# Fermi velocity of Zr3Al (Cu3Au type) as a function of pressure

Calculations with PBE+SOC in Elk 10.4.9 are used to locate the pressure at which the Fermi velocity of Zr3Al (Cu3Au type) equals 3.57 ×10⁵ m/s to within 0.02 ×10⁵ m/s. Lattice parameters and atomic positions were fixed at the values from a PBEsol relaxation. Runs are available only at 0, 2, 4, 6 and 8 GPa.

We begin at 0 GPa and obtain 3.39 ×10⁵ m/s. The starting run, at the edge of the range, returned a value below the target. This leaves settings on a single side. The run with 2 GPa follows and yields 3.48 ×10⁵ m/s. A linear estimate from the last two runs puts the target near 4.0 GPa. The closest setting available is 4 GPa, and it yields 3.57 ×10⁵ m/s. The search is complete after three runs, since this value is within the tolerance.